# Search over strain along [0001] under uniaxial stress for a chosen density of SiGe (P-3m1)

The question is which strain along [0001] under uniaxial stress brings the density of SiGe (P-3m1) to 3.80 g/cm³, within 0.01 g/cm³. Each run uses rSCAN in VASP. Available settings for runs: 0, +1.2, +2.4 and +3.6 %, and none in between.

Starting at 0 % gives 3.90 g/cm³. The current value is too high. As stretching a crystal usually lowers its density, the search steps to +2.4 % and obtains 3.83 g/cm³. A linear estimate from the last two runs puts the target near +3.4 %. The closest setting, +3.6 %, yields 3.80 g/cm³. That is close enough to 3.80 g/cm³, within tolerance, so no further run is made.

The runs above, in sequence:

| strain (%) | density (g/cm³) |
|---|---|
| 0 | 3.90 |
| 2.4 | 3.83 |
| 3.6 | 3.80 |